**Searching among crystals that contain hydrogen for a target minimum direct gap**

The question here is which of 13 crystals that contain hydrogen has a minimum direct gap of 3.8 eV, within 0.2 eV. The minimum direct gap is calculated for one candidate at a time with PBE in FLEUR. Relaxed structures were taken from a prior step with PBEsol. Each candidate's mean atomic mass is known in advance, as the following table shows.

```
candidate,mean atomic mass (u)
BaH2 (P6_3/mmc),46.4
CaAlSiH (P3m1),24.0
RbMgHBr2 (Pmmm),54.1
Na2HCl (R-3m),20.6
Ca5As3H (P6_3/mcm),47.4
Li3AlH6 (R-3),5.4
BaSrH4 (P4/mmm),38.2
MgFePbH6 (F-43m),32.6
BeH2 (rutile),3.7
BaMgFeH6 (F-43m),24.8
BaHI (P4/nmm),88.4
Mg2OsH6 (Fm-3m),27.2
Na2HF (P4/mmm),16.5
```

Among crystals that contain hydrogen, a higher mean atomic mass has mostly gone with a smaller minimum direct gap in earlier results, and the choice of candidates follows this. With BaSrH4 as the first candidate, the result is 1.1 eV. To bring the value up, the next candidate is BeH2, whose mean atomic mass is lower at 3.7 u. The result is 4.5 eV. A straight line through the last two results puts the target at a mean atomic mass of about 10.8 u. Of the candidates left, Li3AlH6 comes nearest at 5.4 u, and it gives 3.9 eV. Since the result is close enough to the target of 3.8 eV, this is the crystal sought, found after three runs.